The task: find, among 10 crystals that contain nitrogen, a crystal whose density of states near the Fermi level comes within 0.02 states/eV per atom of 0.41 states/eV per atom. Quantum ESPRESSO computes one candidate after the other with rev-vdW-DF2. The structures come from an earlier relaxation with PBE.

The search can draw on the mean atomic mass, known for all candidates and listed below.

```
candidate        mean atomic mass (u)
Hf3NbN4 (Pm-3m)                 85.55
Ga2PN (P3m1)                    46.11
ZrTi2V2N5 (Cm)                  35.89
TaN (WC type)                   97.48
Ti3NbN4 (Pm-3m)                 36.57
Ti2CN (P4/mmm)                  30.44
TaWCN (P3m1)                    97.70
Zr3NbN4 (Pm-3m)                 52.83
HfTi2V2N5 (R3m)                 44.61
Hf2CN (P4/mmm)                  95.75
```

In earlier results for crystals that contain nitrogen, candidates whose mean atomic mass is higher mostly have a density of states near the Fermi level that is lower. This guides which one the search tries.

TaWCN goes first, with a density of states near the Fermi level of 0.30 states/eV per atom.

Too low. We turn to Hf3NbN4, whose mean atomic mass is lower at 85.55 u, and obtain 0.40 states/eV per atom.

With that, the search finds its crystal and ends.